**Formation energy among crystals that contain hafnium**

The task is to find a crystal with a formation energy of -3.443 eV/atom, within 0.100 eV/atom, among 12 crystals that contain hafnium. The formation energy of each candidate is computed separately with PBE+D3(BJ) in the unnamed code. Values of mean nearest-neighbour distance for the candidates, known from earlier calculations, are given in the table.

```
candidate	structure	mean nearest-neighbour distance (Å)
ZrHf2WSe3S5	Pm	2.5255
HfO2	Pca2_1	2.0675
HfO2	fluorite	2.1964
HfPtTe4	P2/m	2.7707
ZrHf2Se5S	P3m1	2.6457
Hf3SeS5	P31m	2.5506
HfTaSe4	C2/m	2.6126
HfPt2S6	C2/m	2.4172
Zr2Hf3Se10	P-3m1	2.6758
Hf2Sn2Se7S	Cm	2.6616
ZrHf4Ti3S16	P-3m1	2.4884
HfSeS	C2/m	2.5829
```

The choice is guided by a trend seen in earlier results for crystals that contain hafnium: a larger mean nearest-neighbour distance mostly comes with a higher formation energy. The first run concerns ZrHf2WSe3S5 and gives -1.150 eV/atom. This result is too high. A crystal with a smaller mean nearest-neighbour distance is tried next. That is HfO2 (Pca2_1), with a mean nearest-neighbour distance of 2.0675 Å. It gives -3.509 eV/atom. This crystal is the one sought, and the search ends.